# The band gap across crystals that contain lead: locating a target value

We search 12 crystals that contain lead for one with a band gap of 4.14 eV within 0.10 eV, calculating band gap with HSE06@PBE in GPAW 26.7.0 for one candidate at a time. Crystal structures were relaxed beforehand with r2SCAN+rVV10. The mean atomic mass of each candidate is known beforehand and listed below.

```json
[
  {"candidate": "HgPbSe2 (Cm)", "mean atomic mass (u)": 141.43},
  {"candidate": "PbSnS2 (Amm2)", "mean atomic mass (u)": 97.51},
  {"candidate": "SnPbF4 (P4/nmm)", "mean atomic mass (u)": 66.98},
  {"candidate": "MgPbSe2 (Cm)", "mean atomic mass (u)": 97.36},
  {"candidate": "Pb4Te2SeS (Pm)", "mean atomic mass (u)": 149.38},
  {"candidate": "SnPbF4 (C222_1)", "mean atomic mass (u)": 66.98},
  {"candidate": "Ge3PbS4 (Pm)", "mean atomic mass (u)": 69.17},
  {"candidate": "Pb2SeS (P4/nmm)", "mean atomic mass (u)": 131.36},
  {"candidate": "PbSe (rock salt)", "mean atomic mass (u)": 143.09},
  {"candidate": "Pb3SeO6 (Cmcm)", "mean atomic mass (u)": 79.66},
  {"candidate": "Ge3PbTe4 (Pm)", "mean atomic mass (u)": 116.94},
  {"candidate": "BePbS2 (P3m1)", "mean atomic mass (u)": 70.08}
]
```

The selection is guided by earlier results for crystals that contain lead: in these, the band gap mostly falls as the mean atomic mass rises.

1. The first calculation, for HgPbSe2, yields 1.05 eV.
2. The last value lies below the target. Moving to a lower mean atomic mass, SnPbF4 (P4/nmm) (66.98 u) is calculated, and 4.13 eV is obtained.

As this result lies within tolerance of the target value, this crystal is the one sought.